The question here is at which biaxial strain in the (111) plane the mean nearest-neighbour distance of Mn3Zn4Cu (Im-3m) reaches 2.5899 Å, within 0.0030 Å, and calculations with SevenNet-0 in SevenNet are used to answer it. The calculations, however, can be carried out only at the settings -3, -2, -1 and 0 %, and the answer must therefore be sought among these values.

The search opens with a run at 0 %, which gives 2.6094 Å. It is known that stretching a crystal usually moves its atoms apart. With the current value too high, this fixes the side on which the search must continue, and the run with -2 % returned 2.5690 Å. A linear estimate from the last two results places the target at about -1.0 %, so the next run is made at -1 %, the closest setting available, and gives 2.5892 Å. The value is within the tolerance, so the search stops at this point.